### Strain along [001] under uniaxial stress required for a target Fermi velocity of Ag3Pd (I4/mmm)

Target: a Fermi velocity of 10.79 ×10⁵ m/s for Ag3Pd (I4/mmm), within 0.02 ×10⁵ m/s, set by strain along [001] under uniaxial stress. Runs use r2SCAN in VASP 6.6.1. Structures had been relaxed with PBE before these calculations. Settings other than -1.5, 0, +1.5 and +3 % are not available.

At 0 %, the first result is 10.95 ×10⁵ m/s. Since the result is too high and the direction is not yet known, a second run at +1.5 % follows, giving 10.78 ×10⁵ m/s. The result is within the tolerance, so the search stops here, after two runs.